The aim is the thickness of a film with (100) faces giving Cs2SnBrCl5 (I4mm) an electron affinity of 4.60 eV, within 0.03 eV, found by PBEsol calculations in Quantum ESPRESSO. The runs are restricted to 3.7, 7.4, 11.1 and 14.8 Å.

The search starts at 3.7 Å, with 4.03 eV.

The next run uses 11.1 Å and gives 4.62 eV. It lies on the only remaining side, because the first run, at an extreme setting, was too low.

The target of 4.60 eV is thus met within the tolerance.